Selecting from films with (11-20) faces that contain tin by surface energy

Among 8 films with (11-20) faces that contain tin, which reaches a surface energy of 1.0 J/m² to within 0.1 J/m²? Calculations with MACE 0.3.16 at the MACE-MPA-0 level, one crystal at a time, decide it. The table lists the mean nearest-neighbour distance of each candidate, taken from earlier calculations.

| candidate | crystal structure | film | mean nearest-neighbour distance (Å) |
|---|---|---|---|
| ZnSnSb2(11-20) | R3m | 8.9 Å | 2.72 |
| SnPb(11-20) | R-3m | 5.1 Å | 3.23 |
| GeSnTeSe(11-20) | R3m | 4.2 Å | 2.71 |
| CdSnAs2(11-20) | R-3m | 6.0 Å | 2.67 |
| Zr2NiPtSn2(11-20) | R3m | 4.4 Å | 2.60 |
| InAu2SnSb2(11-20) | R3m | 4.8 Å | 2.81 |
| Li2SnN2(11-20) | P-3m1 | 8.1 Å | 2.09 |
| CoCuSn2(11-20) | P-3m1 | 6.0 Å | 2.55 |

Earlier results show that, for films with (11-20) faces that contain tin, the surface energy is mostly lower when the mean nearest-neighbour distance is larger. This guides which candidate comes next.

1. Starting with SnPb(11-20), the surface energy comes out as 0.3 J/m².
2. Since the value is too low, we pick InAu2SnSb2(11-20) with its smaller mean nearest-neighbour distance (2.81 Å) and obtain 0.3 J/m².
3. Below the target, hence CoCuSn2(11-20) next, whose mean nearest-neighbour distance of 2.55 Å is smaller. Result: 1.0 J/m².

This lies close enough to the target of 1.0 J/m², which makes this crystal the answer.